The question here is which strain along [0001] under uniaxial stress gives SiO2 (P6_222) a uniaxial stress of 0.95 GPa, within 0.20 GPa. We calculate the uniaxial stress with BKS, using LAMMPS 22 Jul 2025. We can only run the calculations at -1.6, -0.8, +0.8 and +1.6 %.

At -0.8 %, our first run yields -0.80 GPa.

The current value is too low, and more stretching needs more tensile stress. The next setting is therefore +1.6 %. It returns 1.71 GPa.

We fit a straight line to the last two runs and find the target at roughly +0.87 %. Running at +0.8 %, the nearest available setting, gives 0.84 GPa.

The search stops here, with three runs in total, because this value matches 0.95 GPa closely enough.